I wanted to find the share of P replaced by As at which Mg2PN3 (Cmc2_1) has a lattice parameter a of 9.7329 Å, give or take 0.0030 Å, and used HSE06 in the unnamed code to get there. My runs are limited to 0, 8.33, 12.5 and 25 %, with nothing in between.

At 12.5 % the first calculation gives 9.7406 Å. That is too high, and one run doesn't tell me which way to go, so I made a second run at 25 %. It gives 9.7638 Å.

The straight line through the last two results hits the target around 8.4 %. The closest setting is 8.33 %, and that gives 9.7323 Å. This is close enough to 9.7329 Å, so no further runs were needed.